### Finding the biaxial strain in the (001) plane that gives PtS (P4_2/mmc) the wanted strain normal to the plane

So here's the problem: for PtS (P4_2/mmc), what biaxial strain in the (001) plane gives a strain normal to the plane of -0.941 %, to within 0.100 %? We'll work it out with LDA calculations in SIESTA. Runs exist for -1.5, -0.75, +0.75 and +1.5 %. Those are the only settings we can pick from.

At -0.75 %, the first calculation comes out at 0.659 %. The current value is too high. It is known that a crystal that is stretched in a plane usually gets thinner across it. Following that, the next setting is +0.75 %, with a result of -0.641 %.

We're closer but still short of the target, so we go on to +1.5 %. That gives -1.269 %. The search ends without a match. Settings +0.75 % and +1.5 % are neighbours, and the target of -0.941 % lies between their results, but neither result is within the tolerance. The closer of the two is +0.75 %, at -0.641 %. Drawing a straight line between the two results, the target would be reached at about +1.11 %.